# Locating the biaxial strain in the (100) plane at which HfNb2Pb3O9 (Cmmm) reaches a set volume per atom

At which biaxial strain in the (100) plane does the volume per atom of HfNb2Pb3O9 (Cmmm) reach 13.562 Å³, within 0.020 Å³? We answer this with PET-MAD-S 1.6 calculations in UPET 0.3.1. Calculations can be done at -1, 0, +1 and +2 % only, which sets the resolution of the answer.

The first run, at +1 %, gives 13.711 Å³. The value so far is too high. Since stretching a crystal usually gives it more volume, the next run moves to 0 %. It gives 13.558 Å³. That meets the target of 13.562 Å³ within the tolerance. The search ends after two runs.